## Adjusting strain along [010] under uniaxial stress to reach a target density for Fe3CoB4 (Pm)

We sought the strain along [010] under uniaxial stress at which the density of Fe3CoB4 (Pm) reaches 7.143 g/cm³, within 0.006 g/cm³, using PET-OMat-S calculations in UPET. Runs are available at -3, -1.5, 0, +1.5 and +3 % and at no other settings.

Starting at 0 %, we obtain 7.078 g/cm³.
The value obtained so far is too low. Since stretching a crystal usually lowers its density, the next run was made at -3 %, which gives 7.144 g/cm³.
This lies within the tolerance, and the search ends here.